**Screening crystals that contain hafnium for a specified shear modulus**

Among 12 crystals that contain hafnium, one with a shear modulus of 21.7 GPa, within 5.0 GPa, was to be found. Candidates were calculated one at a time with PET-OMAD-S in UPET 0.3.1. The table below gives the formation energy for each candidate, as obtained in earlier calculations.

| candidate | structure | formation energy (eV/atom) |
|---|---|---|
| HfTa3C4 | P4/mmm | -0.7894 |
| HfVN2 | P-6m2 | -1.4874 |
| HfTi3C4 | Pm-3m | -0.8940 |
| ZrHf3N4 | P4/mmm | -1.9473 |
| ZrHfTi2N2 | Amm2 | -1.4420 |
| HfTaCu2 | P-6m2 | 0.2367 |
| Hf5NbAl2C4 | P3m1 | -0.8075 |
| Hf6W6BiSb3 | R3 | 0.0762 |
| Hf2Ge | I4/mcm | -0.7195 |
| HfNbSi2 | Pmc2_1 | -0.7850 |
| Hf3TiAlSi3 | Pm | -0.7562 |
| HfCuAgHgS4 | I-4 | -0.6140 |

Earlier results for crystals that contain hafnium show that those with a higher formation energy mostly have a lower shear modulus, and this was used to guide the choice of candidates. The first candidate taken was HfTi3C4, and its shear modulus came out as 145.5 GPa. Too high a result was obtained, and the next candidate, HfTaCu2, was picked for its higher formation energy of 0.2367 eV/atom. Its result is 21.0 GPa. This lies within the tolerance, and the search was stopped after two runs, with this crystal as the result.